A crystal with the wanted band gap among crystals of space group Pmm2 that contain arsenic

The task here is to pick out, from 13 crystals of space group Pmm2 that contain arsenic, one with a band gap of 0.5 eV to within 0.1 eV. The band gap is calculated one crystal after another, using PBEsol in GPAW. Known mean atomic mass for all candidates:

| candidate | mean atomic mass (u) |
|---|---|
| GaIn3Sb3As | 106.80 |
| Al2In4As3P3 | 69.24 |
| AlGa3As2P2 | 55.99 |
| Be3AsP | 26.59 |
| Al3GaAs2P2 | 45.31 |
| AlBSbAs | 58.62 |
| Ga4BiAs3 | 89.08 |
| Al2SbAs | 62.66 |
| B4SbAsP2 | 37.73 |
| Zn3AsP | 60.41 |
| BaZnAsI | 101.13 |
| Al5GaAs6 | 54.51 |
| Ge2SnAs | 84.72 |

The choice leans on earlier results for crystals of space group Pmm2 that contain arsenic, where a higher mean atomic mass has mostly meant a smaller band gap.

1. Ge2SnAs goes first and comes out at 0.0 eV.
2. The result is below the target, so the next candidate should have a lower mean atomic mass. Al2SbAs has 62.66 u and comes out at 0.5 eV.

That matches the target of 0.5 eV, and the search is done after two runs.